### The lattice parameter a of CsLiBrCl (R3m) as a function of pressure

For CsLiBrCl (R3m), we need the pressure at which its lattice parameter a comes to 4.2168 Å within 0.0080 Å. We find it with PBE runs in GPAW 26.7.0. Only the settings 0, 0.5, 1 and 1.5 GPa are available for runs.

Starting at 0 GPa, the calculation yields 4.3237 Å.

So far the result is too high. Given that pressure usually shortens the lattice parameters, 0.5 GPa is the natural next step, and it gives 4.2676 Å.

Next, a linear estimate: about 0.95 GPa. The nearest available setting is 1 GPa, and it gives 4.2178 Å.

The target of 4.2168 Å is thus met within the tolerance after three runs.